For AlBiO3 (R3c), the task is to find the biaxial strain in the (0001) plane at which the minimum direct gap comes to 2.930 eV, give or take 0.007 eV. The runs were done with PBEsol in VASP 6.6.1. Since the calculations can only be done at -3, -2, -1 and 0 %, the question really comes down to which of these settings gets closest.

A first run at 0 % gives 2.974 eV.

Starting at an extreme setting has a useful consequence here: the value was too high, so every remaining candidate lies on the same side. The next run used -2 % and returned 2.910 eV.

The last two points, joined by a straight line, hit the target at about -1.4 %. The nearest setting to that is -1 %, which comes out at 2.945 eV.

Between -2 % and -1 % there is no setting left to try, and neither result is within the tolerance of the target. The target, 2.930 eV, lies between them. The nearest result is that of -1 %, 2.945 eV, and a linear interpolation puts the crossing at about -1.4 %.

The table below collects all of these runs, in the sequence in which they were carried out.

```
strain (%)  minimum direct gap (eV)
0                             2.974
-2                            2.910
-1                            2.945
```